Tuning the volume per atom of ZrTaCN (P3m1) through the share of Ta replaced by V

The aim is to find the share of Ta replaced by V at which ZrTaCN (P3m1) has a volume per atom of 11.4 Å³, to within 0.1 Å³. The runs use SevenNet-l3i5 in SevenNet. The available settings are 0, 25, 50, 75 and 100 %, and no others.

We start at 100 % and get 11.1 Å³. Too low on the first run, at the edge of the range. Only one direction is left to search. With 50 %, the result is 11.7 Å³.

Going by a straight line through the last two results, the target should be near 75 %. At 75 %, the nearest setting, we get 11.4 Å³. Close enough to the target of 11.4 Å³. The search ends after three runs.